We want to find the biaxial strain in the (110) plane that brings the density of SnPb4Se2S3 (I4/mmm) to 7.540 g/cm³, with a tolerance of 0.020 g/cm³, using PBEsol calculations in VASP 6.6.1. We are restricted to the settings 0, +1.2, +2.4 and +3.6 %, and no other runs can be performed.

Our first run is made at +2.4 %, and it gives 7.229 g/cm³. So far the value is too low. Since stretching a crystal usually lowers its density, the next setting should lie on the side that corrects this, and we therefore try +1.2 %, which gives 7.387 g/cm³. From a linear estimate through the last two runs, the target should lie near 0.0 %. The closest setting on offer is 0 %, which gives 7.552 g/cm³. This falls within the tolerance, and with it the search ends after three runs in all.